# Tuning InAlN2 (P3m1) to a chosen strain normal to the plane by varying the biaxial strain in the (0001) plane

The question here is at which biaxial strain in the (0001) plane the strain normal to the plane of InAlN2 (P3m1) reaches 0.32 %, within 0.06 %. We answer it with SevenNet-0 calculations in SevenNet. Runs can be done at -1, -0.5, +0.5 and +1 %, but not at any setting in between or beyond.

The first run, at +1 %, gives −0.60 %.

Physics helps here: a crystal that is stretched in a plane usually gets thinner across it. As the current value is too low, we move to −0.5 %. The result is 0.29 %. This lies within the tolerance, and we stop here after two runs.